At which share of In replaced by Zr does the lattice parameter a of InN (zinc blende) reach 4.967 Å, within 0.001 Å? Calculations with LDA in CP2K answer the question. Calculations are available only at 0, 3.7, 6.25 and 12.5 %.

The calculation at 0 %, the first in the series, gives 4.964 Å.

At the first setting, which lies at the edge of the range, the value was too low. The search continues on the only side left, with 3.7 %, and the result is 4.967 Å.

This meets the target of 4.967 Å within the tolerance, which ends the search.